**Choice of thickness of a film with (001) faces for a required mean nearest-neighbour distance in MgS (rock salt)**

This memo tracks a search on MgS (rock salt). The thickness of a film with (001) faces is varied until the mean nearest-neighbour distance is 2.5724 Å within 0.0010 Å. All runs use MACE-MPA-0 in MACE. We can run at 7.8, 10.4, 12.9 and 15.5 Å and at no other setting.

At 12.9 Å, the first calculation gives 2.5663 Å.

Too low. The direction is not yet known. A probe at 10.4 Å gives 2.5575 Å.

Wrong way. Switching to 15.5 Å gives 2.5725 Å.

This falls within the tolerance, and the search is done.

Table of all runs, in the order performed:

| thickness (Å) | mean nearest-neighbour distance (Å) |
|---|---|
| 12.9 | 2.5663 |
| 10.4 | 2.5575 |
| 15.5 | 2.5725 |